# Identification of a crystal with a given minimum direct gap among crystals that contain germanium

The aim is to identify, among 10 crystals that contain germanium, a crystal with a minimum direct gap within 0.10 eV of 0.95 eV. The minimum direct gap is obtained with G0W0@PBE in VASP for a single candidate at a time. The crystal structures had previously been relaxed with PBEsol, and these calculations were made on the relaxed structures.

The following table gives the mean atomic mass of every candidate, which is available beforehand:

| candidate | structure | mean atomic mass (u) |
|---|---|---|
| SrMgGe | half-Heusler | 62 |
| SiGe3O8 | Cmmm | 31 |
| SiGeSn2O8 | P2/m | 39 |
| SiGeO4 | C2 | 27 |
| SiGeS4 | I-4 | 38 |
| BaMgGe | half-Heusler | 78 |
| Si7Ge | P-43m | 34 |
| Si2Ge | C2/m | 43 |
| GePbC2 | P-4m2 | 76 |
| GeSiC2 | P-4m2 | 31 |

Among crystals that contain germanium, a higher mean atomic mass has generally gone together with a smaller minimum direct gap in earlier results, and the search makes use of this.

The first calculation concerns SrMgGe, and the result is 1.27 eV.

Being too high, this result points to a crystal with a higher mean atomic mass. The choice falls on GePbC2 (76 u), which yields 0.94 eV.

Its value lies within the tolerance, and this crystal is accordingly the one that was sought. The search required two runs.